For ZrHfSiGeO8 (I-4) we set out to find the strain along [001] under uniaxial stress at which its minimum direct gap reaches 4.434 eV, within 0.005 eV, by calculation with PBEsol in ABINIT. The calculations could only be carried out at -2.4, -1.6, -0.8 and 0 %, so the answer has to be read from these settings.

A first run at 0 % yielded 4.499 eV. Since the first result was too high and had come from a setting at the edge of the range, every remaining candidate lay on a single side of it. The search moved to -1.6 %, and this run gave 4.434 eV. Since this is within the tolerance, the search was complete.